We want to find the volume per atom at which SrO (rock salt) has a pressure of 8 GPa, to within 1 GPa, using BLYP+D4 in VASP. Because runs can only be done at 15.887, 16.225, 17.436 and 17.915 Å³, the question has to be settled at one of these settings.

The search begins at 15.887 Å³, where the value is 11 GPa. Our current value is too high. Physics points the way here: a smaller volume means a higher pressure. Following that, we moved to 17.436 Å³ and obtained 1 GPa. A linear estimate based on the last two runs suggests about 16.35 Å³, so the next run is at 16.225 Å³, which comes out at 8 GPa. This lies within the tolerance of the target, so the search ends here, after three runs.

For reference, all of these runs are collected here in the order in which they were made.

| volume per atom (Å³) | pressure (GPa) |
|---|---|
| 15.887 | 11 |
| 17.436 | 1 |
| 16.225 | 8 |